Searching films that contain nitrogen for a chosen minimum direct gap

This search runs through 12 films that contain nitrogen, one r2SCAN+D3(BJ) calculation in the unnamed plane-wave code at a time, until a minimum direct gap of 0.484 eV, within 0.100 eV, turns up. Earlier calculations already give the mean nearest-neighbour distance of each candidate, listed below.

| candidate | crystal structure | film | mean nearest-neighbour distance (Å) |
|---|---|---|---|
| Al2InAsN2(11-20) | P3m1 | 5.2 Å | 1.98 |
| GaN(110) | – | 10 Å, Ga at the surface | 1.90 |
| Mg3N2(11-20) | R-3c | 10.8 Å | 2.04 |
| Si6Sb2N4O3(010) | – | 8 Å, Sb at the surface | 1.75 |
| Si3N4(0001) | P6_3/m | 5.8 Å | 1.65 |
| MgMoN2(11-20) | P6_3/mmc | 7.2 Å | 2.00 |
| YGaIn2N4(010) | Cm | 3.6 Å | 1.95 |
| ScGa2N3(110) | – | 10 Å, Sc at the surface | 1.95 |
| In5AsP3N(010) | Imm2 | 6.1 Å | 2.43 |
| Al2GaInN4(100) | I-4 | 11.3 Å | 1.88 |
| ScN(001) | rock salt | 6.8 Å | 2.19 |
| GaAlN2(100) | P-4m2 | 14.1 Å | 1.88 |

For films that contain nitrogen, earlier results link the two properties in opposite directions: where the mean nearest-neighbour distance is larger, the minimum direct gap is mostly smaller. That pattern steers the search.

1. For In5AsP3N(010), the first candidate, the calculation returns 0.273 eV.
2. Too low. We turn to ScN(001), whose mean nearest-neighbour distance is smaller at 2.19 Å, and obtain 0.530 eV.

This crystal fits the target, and the search finishes after two runs.